**Tuning the maximum zone-centre phonon frequency without LO shift of Si (diamond) by biaxial strain in the (001) plane**

Calculations with r2SCAN in VASP are used to find the biaxial strain in the (001) plane that brings the maximum zone-centre phonon frequency without LO shift of Si (diamond) to 512 cm⁻¹, within 1 cm⁻¹. Calculations can be done at -1, 0, +1 and +2 % and at no other setting.

The first run, at +2 %, gives 506 cm⁻¹. A value that is too low at the outermost setting leaves a single direction open. The search therefore continues with +1 % and obtains 512 cm⁻¹. With this value the target of 512 cm⁻¹ is met, and no further run is needed.